Among 11 crystals that contain lithium, I wanted to find one with a band gap of 3.3 eV, allowing 0.2 eV. Rather than calculating all of them, I computed the band gap with WC in GPAW for one candidate after another. The crystal structures used here had previously been relaxed with PBEsol.

To guide the search, I use the mean atomic mass, which is known for all candidates and given below.

```
candidate      structure  mean atomic mass (u)
LiFeS2          I4_1/amd                 31.73
Li8ZrO6              R-3                 16.18
LiNbO3               R3c                 29.57
Li2Sb2SeS3            P1                 54.07
Li2HfWO6            P4/m                 47.22
LiIn2AgSe4           I-4                 82.54
LiInO             P4/mmm                 45.92
Li4GeO4             Cmcm                 18.27
Li2S        antifluorite                 15.31
Li2TiWO6            P4/m                 34.16
Li3Bi              Fm-3m                 57.45
```

For crystals that contain lithium, previous results indicate that the band gap is mostly smaller when the mean atomic mass is higher. This tells me which candidate to take next.

For Li4GeO4, the first candidate, I obtain 4.2 eV. Too high. The next choice is therefore LiNbO3, with a higher mean atomic mass of 29.57 u. Its result is 3.5 eV. The search is over: this is the crystal that meets the target of 3.3 eV.